Calculations with PET-MAD-S 1.6+D3(BJ) in UPET were used to find, among 9 crystals that contain sodium, one whose mean nearest-neighbour distance is 2.674 Å, within 0.030 Å. One candidate was calculated at a time. Known values of the mean atomic mass for all candidates are listed below.

| candidate | structure | mean atomic mass (u) |
|---|---|---|
| NaLiSb2F12 | R-3m | 31.34 |
| Na2HgO2 | I4/mmm | 55.71 |
| NaBiTe2 | P3m1 | 121.79 |
| NaIn2AgS4 | C2/m | 61.09 |
| Na4SrSe2F2 | P4/mmm | 41.72 |
| NaLuS2 | R-3m | 65.52 |
| NaScO2 | R-3m | 24.99 |
| Na8SeS3 | Pm-3m | 29.92 |
| NaAuSe | P4/nmm | 99.64 |

Earlier results for crystals that contain sodium show that those with a higher mean atomic mass mostly have a larger mean nearest-neighbour distance, and this was used to guide the choice of candidates.

1. The first calculation was done for NaLiSb2F12 and gave a mean nearest-neighbour distance of 1.922 Å.
2. Too low a result was obtained, and the next candidate, NaAuSe, was picked for its higher mean atomic mass of 99.64 u. Its result is 2.806 Å.
3. To bring the result down, NaIn2AgS4 was taken next, as its mean atomic mass of 61.09 u is lower. It gave 2.673 Å.

This agrees with the target of 2.674 Å within the tolerance, and the search was concluded with this crystal. In total, three runs were made.